Goal: a density of 6.05 g/cm³ for KTi2BiO6 (Fm-3m), within 0.01 g/cm³, by varying the pressure. All runs use SevenNet-0 in SevenNet. The available settings are 0, 2, 4, 6 and 8 GPa. Runs at other settings are not possible.

The search starts at 4 GPa with a result of 6.19 g/cm³. So far the value is too high. Given that pressure raises the density, 0 GPa is run next and produces 6.05 g/cm³. That is close enough to 6.05 g/cm³, and no further runs are made.